Using HISS in the unnamed code, we calculate the ionisation energy of 8 films that contain sulfur one by one until we find an ionisation energy of 6.4 eV within 0.1 eV. Each crystal structure was first relaxed with HSE06, and the calculations started from these geometries. Before starting, it helps to collect what earlier calculations tell us about the band gap of each candidate:

| candidate | crystal structure | film | band gap (eV) |
|---|---|---|---|
| BeAg2SnS4(100) | I-4 | 11.3 Å | 2.924 |
| Cd2SeS(110) | I-42d | 4.2 Å | 3.283 |
| AlAgHg2S4(100) | I-42m | 5.8 Å | 3.559 |
| Zn2Cd2SeS3(11-20) | R3m | 6.0 Å | 3.273 |
| Pb7Se2S5(110) | C2/m | 8.2 Å | 1.883 |
| BaTiS4(001) | C2/c | 8.3 Å | 2.742 |
| CdHg2Se2S(100) | Cmc2_1 | 6.4 Å | 2.628 |
| ZnAlPS(11-20) | R3m | 5.7 Å | 2.229 |

In earlier work on films that contain sulfur, crystals with a larger band gap mostly had a higher ionisation energy. We rely on this trend, within films that contain sulfur, to pick the next candidate.

We start with CdHg2Se2S(100) and obtain 6.7 eV. The value exceeds the target, so ZnAlPS(11-20), with a smaller band gap of 2.229 eV, comes next and gives 6.4 eV. So this is the crystal we were looking for.